At which strain along [110] under uniaxial stress does the minimum direct gap of AlAgTe2 (I-42d) come to 7.94 eV, within 0.01 eV? Calculations with Hartree-Fock in the unnamed plane-wave code answer the question. The calculations start from structures already relaxed with r2SCAN. A run is possible at -1.6, -0.8, 0, +0.8 and +1.6 %, and at no setting in between or beyond.

The first run, at 0 %, gives 7.97 eV. The result exceeds the target. To learn which way to move, we add a run at +1.6 % and get 7.90 eV. A straight line through the last two runs reaches the target at about +0.69 %. The nearest available setting is +0.8 %, which gives 7.94 eV. This value falls within the tolerance of the target, so the search ends here after three runs.